This brief seeks the biaxial strain in the (001) plane that brings the mean nearest-neighbour distance of Cu2ZnSnSe4 (I-42m) to 2.4865 Å within 0.0010 Å, using PBE in VASP. The available settings are limited to 0, +1.5, +3 and +4.5 %.

At +1.5 %, the first result is 2.4761 Å. With the result too low and given that stretching a crystal usually moves its atoms apart, the search moves to +4.5 %: 2.4962 Å.

Drawing a straight line through the last two results gives about +3.1 %, so the next run is at +3 %, the nearest setting. It gives 2.4860 Å. The result is close enough to the target, and no further runs are needed.